**Screening crystals that contain germanium by effective hole mass**

Among 12 crystals that contain germanium, we look for a crystal whose effective hole mass equals 0.570 mₑ within 0.090 mₑ. Each candidate is calculated in turn with optB88-vdW in SIESTA.

For each candidate, the band gap is known from earlier calculations and appears in the table below.

```
candidate	band gap (eV)
GeSnO2 (Cmc2_1)	1.5
Si3Ge3N8 (Pm)	3.0
Al2GeSe (I-42d)	1.3
GeC3O8 (C2)	3.6
Ge3SnS4 (Pm)	1.0
ZrHfSiGeO8 (I-4m2)	4.5
MgGeO3 (C2/c)	2.6
Ba2SiGeN4 (I-4)	2.4
Sc2Ge2S5 (P-3m1)	1.1
Sc4GeTe7 (P-3m1)	0.6
Ge2SeS (Pmn2_1)	1.0
ZrGeCl6 (P-31m)	2.5
```

Among crystals that contain germanium, a larger band gap mostly goes with a larger effective hole mass in earlier results. We use this trend to choose the next candidate. The first candidate, GeC3O8, gives 2.012 mₑ. This is too high, so we turn to a crystal with a smaller band gap: Ba2SiGeN4, with 2.4 eV, gives 1.167 mₑ. The last two results place the target at a band gap of about 1.6 eV on a straight line. Nearest among the remaining crystals is GeSnO2 (1.5 eV), which gave 1.228 mₑ. For GeSnO2, the value departs from the target instead of approaching it, so band gap only partly guides the choice. We proceed with further candidates. To bring the value down, we select Sc4GeTe7, whose band gap of 0.6 eV is smaller, and obtain 0.367 mₑ. Since the result is too low, the next candidate has a larger band gap. For Ge3SnS4 (1.0 eV), we obtain 0.444 mₑ. A linear estimate from the last two points suggests a band gap near 1.7 eV. The closest remaining candidate is Al2GeSe, at 1.3 eV, giving 0.563 mₑ. With 0.563 mₑ, Al2GeSe satisfies the target of 0.570 mₑ, and the search ends after six runs.